The task: among 9 crystals of three elements, find one whose band gap is 1.36 eV, within 0.10 eV. We run HSE06@PBE in GPAW 26.7.0 for one crystal at a time. The geometry of each crystal was relaxed earlier, using r2SCAN.

Each candidate comes with a known mean atomic mass, listed here:

| candidate | structure | mean atomic mass (u) |
|---|---|---|
| SrZrO3 | Cmcm | 45.37 |
| In4Te5O | Cm | 111.33 |
| Si2SnO6 | C222 | 30.10 |
| LaGaO3 | R-3c | 51.33 |
| Al2BN3 | P6_3mc | 17.80 |
| LuNbO4 | P2/c | 55.31 |
| Cs2PdCl6 | Fm-3m | 64.99 |
| Sn4Se7S | C2 | 88.31 |
| LiTaO3 | Fd-3m | 47.18 |

Earlier results for crystals of three elements link the two properties the opposite way: a higher mean atomic mass mostly comes with a smaller band gap. This holds for crystals of three elements, and we use it to guide the choice.

First candidate: Cs2PdCl6. Its band gap is 2.65 eV. This is too high, so we go to a crystal with a higher mean atomic mass. That is Sn4Se7S, with 88.31 u. Its result is 2.17 eV. Too high. The next candidate should have a higher mean atomic mass. We choose In4Te5O, whose mean atomic mass is 111.33 u, and get 1.32 eV. It meets the target within the tolerance. We have found our crystal.